# Target mean nearest-neighbour distance of ZrTa8AlC6 (P-6m2) and the corresponding biaxial strain in the (0001) plane

The question is at which biaxial strain in the (0001) plane the mean nearest-neighbour distance of ZrTa8AlC6 (P-6m2) comes to 2.2880 Å, within 0.0010 Å. It was answered by calculations with SevenNet-l3i5 using SevenNet 0.13.0. The settings available for the runs are limited to -1.6, -0.8, 0, +0.8 and +1.6 %.

A first run was made at 0 % and gave 2.2985 Å.

The result up to this point was too high. This, together with the fact that stretching a crystal usually moves its atoms apart, led to -0.8 % being calculated next, and 2.2929 Å was obtained.

A straight line through the last two runs reaches the target at about -1.50 %. The nearest available setting, -1.6 %, gave 2.2876 Å.

This lies within the tolerance, and the search was ended after three runs.